This section searches 8 films with (001) faces for a crystal with a surface energy of 0.836 J/m², allowing a deviation of 0.040 J/m². Calculations with rigid-ion Morse in LAMMPS are carried out for one candidate after another. Values of the mean nearest-neighbour distance for the candidates are known from earlier calculations and are collected below.

| candidate | crystal structure | film | mean nearest-neighbour distance (Å) |
|---|---|---|---|
| MgZnO2(001) | I4_1/amd | 8.5 Å | 2.08 |
| Mg2ZnO3(001) | C2/m | 11.3 Å | 2.04 |
| CaSnO3(001) | Pnma | 8.4 Å | 2.07 |
| GeO2(001) | I4_1/amd | 11.4 Å | 1.86 |
| MgGeO3(001) | C2/m | 17.8 Å | 1.83 |
| ZnSnO3(001) | C2/m | 17.4 Å | 1.96 |
| MgSiO3(001) | Pnma | 7.2 Å | 1.80 |
| BaO(001) | rock salt | 8.4 Å | 2.75 |

The choice is guided by earlier results for films with (001) faces, in which a larger mean nearest-neighbour distance was mostly accompanied by a lower surface energy.

The first candidate is MgSiO3(001), whose surface energy comes out as 1.853 J/m². Because the last result is too high, the search moves to a crystal with a larger mean nearest-neighbour distance, namely BaO(001) (2.75 Å). The result is 0.576 J/m². Since the result is below the target, a crystal with a smaller mean nearest-neighbour distance is chosen next. This is MgZnO2(001), whose mean nearest-neighbour distance is 2.08 Å, and its result is 1.064 J/m². The interval from 2.08 Å to 2.75 Å is where, according to the results and the guiding rule, the mean nearest-neighbour distance of the wanted crystal should lie. None of the candidates not yet computed falls inside it, and the search therefore ended without a result. Its closest approach was MgZnO2(001), at 1.064 J/m².